Going through crystals of space group R3m to match a minimum direct gap

The goal is to find, among 13 crystals of space group R3m, one with a minimum direct gap of 1.411 eV to within 0.080 eV. We compute the minimum direct gap candidate by candidate, using PBE in VASP. From earlier calculations we already know the formation energy of each candidate:

| candidate | formation energy (eV/atom) |
|---|---|
| YGaIn3N5 | −0.2539 |
| Sc3AlGaN5 | −1.3362 |
| Mg5Te4S | −0.9432 |
| GeSnSe2 | −0.3208 |
| Li3Ag2BrCl4 | −1.2804 |
| Cd7Te5Se2 | −0.4916 |
| LaTlSeS | −1.4939 |
| Al5SbAs4 | −0.3981 |
| Sc3GaInN5 | −1.0446 |
| Zn2Pb3SeS4 | −0.5671 |
| Zn3CdS4 | −0.7389 |
| YTlSeS | −1.4508 |
| Zn5SeS4 | −0.7768 |

Here is what guides the choice: among crystals of space group R3m, a higher formation energy mostly goes with a smaller minimum direct gap, going by earlier results.

Our first calculation is for Sc3GaInN5, which comes to 1.749 eV. That is too high, so a crystal with a higher formation energy comes next: Zn5SeS4, with a formation energy of −0.7768 eV/atom. It gives 1.458 eV. So the search is over, since this crystal is the one being looked for.